Here the task is to find, among 13 crystals of space group P3m1 that contain platinum, a crystal whose density of states near the Fermi level is 0.21 states/eV per atom, with a tolerance of 0.02 states/eV per atom. Each candidate is calculated separately with PBEsol, running GPAW 26.7.0. The crystal structures had been relaxed beforehand with a different method, PBE. What I have to start with is the mean atomic mass of each candidate, listed below.

```
candidate    mean atomic mass (u)
PdPtSbAs                    124.5
CdPdPtSb                    133.9
FePdPt                      119.1
PdPtPbSb                    157.6
Al3CuPt                      67.9
Pt2RuMo3Si3                  95.9
Pt2IrMo3Si3                 106.1
NiPt4Ge5                    120.2
NiPt2Rh                     137.9
PdPtBiSb                    158.1
NiPtRuSi6                    58.2
NiPt4Si5                     97.9
Al5NiPt4                     97.4
```

Earlier results tell me that, for crystals of space group P3m1 that contain platinum, the density of states near the Fermi level mostly follows the mean atomic mass. This guides which candidate I try next. Starting with NiPt4Si5, I get 0.37 states/eV per atom. The result is too high. The next candidate should have a lower mean atomic mass, so I take Pt2RuMo3Si3, with 95.9 u, and obtain 0.38 states/eV per atom. This goes against the rule of thumb: Pt2RuMo3Si3 takes me further from the target. So the mean atomic mass is not the whole story, and I keep going. Since the value lies above the target, I choose a crystal with a lower mean atomic mass. This is Al3CuPt (67.9 u), which gives 0.20 states/eV per atom. This is close enough to the target of 0.21 states/eV per atom, so I stop here with this crystal after three runs.